# Control of the mean nearest-neighbour distance of CoNi4Si10 (C2/m) by the biaxial strain in the (001) plane

For CoNi4Si10 (C2/m), we search for the biaxial strain in the (001) plane that gives a mean nearest-neighbour distance of 2.3344 Å, within 0.0008 Å, using MACE-MPA-0 as implemented in MACE. We compute this quantity only at -1, -0.5, 0, +0.5 and +1 %.

The search begins at 0 %, which yields 2.3304 Å. So far the value is too low. The known trend that stretching a crystal usually moves its atoms apart points toward +0.5 %, and the run there produces 2.3343 Å. The result meets the tolerance, and no further runs are needed.